### Finding the share of Zn replaced by Hg at which ZnTe (zinc blende) reaches a wanted volume per atom

We look for the share of Zn replaced by Hg at which ZnTe (zinc blende) has a volume per atom of 30.91 Å³ (to within 0.30 Å³), using PBEsol in VASP. Runs can be performed at 0, 25, 50, 75 and 100 %, but not at any intermediate setting.

Starting at 100 %, we obtain 34.59 Å³. The first run used an end setting of the range and gave a value that is too high, so only settings on one side remain. We therefore continue with 50 %, which gives 31.10 Å³. This lies within the tolerance, which completes the search.